The uniaxial stress of SiC (wurtzite) is to be brought to 15.8 GPa, within 2.0 GPa, by adjusting the strain along [0001] under uniaxial stress. Each run is a PBE calculation in VASP 6.6.1. The settings open to calculation are restricted to -3, -1.5, +1.5 and +3 %.

Starting at -1.5 %, one obtains -8.1 GPa. The last value was too low, and more stretching needs more tensile stress. Accordingly, +3 % is tried next and yields 14.8 GPa. That result lies within the tolerance, and the search is complete.